Problem: from 10 crystals that contain carbon, find a crystal with an electron mean free path at 300 K of 14.28 nm (tolerance 0.30 nm). The electron mean free path at 300 K is computed with PBEsol in the unnamed code for one candidate at a time.

For each candidate, the table lists the Drude plasma energy obtained in earlier calculations.

| candidate | Drude plasma energy (eV) |
|---|---|
| ZrTa2C3 (I4/mmm) | 6.68 |
| HfAlC2 (P-6m2) | 5.11 |
| Ti2C (CdI2 type) | 3.37 |
| Ti3CN2 (Immm) | 6.35 |
| Ta2VCN2 (Amm2) | 3.54 |
| NbVBC (P3m1) | 6.00 |
| ZrNbC2 (P4/mmm) | 5.92 |
| ScNbC2 (R-3m) | 3.33 |
| TiVCN (R3m) | 5.11 |
| Nb2GaC (R3m) | 4.59 |

For crystals that contain carbon, earlier results suggest that a higher Drude plasma energy usually comes with a shorter electron mean free path at 300 K, so the choice follows that trend.

The first candidate is TiVCN. Its electron mean free path at 300 K comes out as 3.26 nm. The last value is too low. Choosing a lower Drude plasma energy leads to ScNbC2, with a Drude plasma energy of 3.33 eV, which gives 14.39 nm. Since this value is within the tolerance of the target, the crystal is the one sought, found after two runs.